Setting the density of HfTiSi4 (F222) through the strain along [001] under uniaxial stress

We determine the strain along [001] under uniaxial stress for which the density of HfTiSi4 (F222) comes to 6.06 g/cm³, within 0.01 g/cm³, by a sequence of calculations with PBE in VASP 6.6.1. At settings other than -1, 0, +1 and +2 %, no runs could be done.

The calculation at 0 % serves as a starting point and gives 6.14 g/cm³. The current result is too high, and stretching a crystal usually lowers its density. This fixes the side on which the next setting is chosen. At +1 % the calculation gives 6.10 g/cm³. By a linear estimate based on the last two runs, the target lies at about +2.0 %. The next run is therefore at +2 %, with the result 6.06 g/cm³. This lies within the tolerance, and the search ends after three runs.